# Determination of the pressure at which ScB2 (P6/mmm) attains a specified volume per atom

The aim is a volume per atom of 9.90 Å³ (tolerance 0.03 Å³) for ScB2 (P6/mmm), to be reached by adjusting the pressure. All runs are carried out with MACE at the MACE-MPA-0 level. Only the settings 0, 3, 6 and 12 GPa can be used for runs.

At 0 GPa, a value of 10.03 Å³ is obtained. Because pressure lowers the volume per atom, a value that is too high indicates on which side the search should continue. Accordingly, 6 GPa is tried next, and 9.74 Å³ is obtained. From a straight line through the two latest points, the target is expected at about 2.7 GPa. A run at 3 GPa, the nearest possible setting, gives 9.88 Å³. Agreement with the target within the tolerance is reached, and the search is closed, three runs having been made.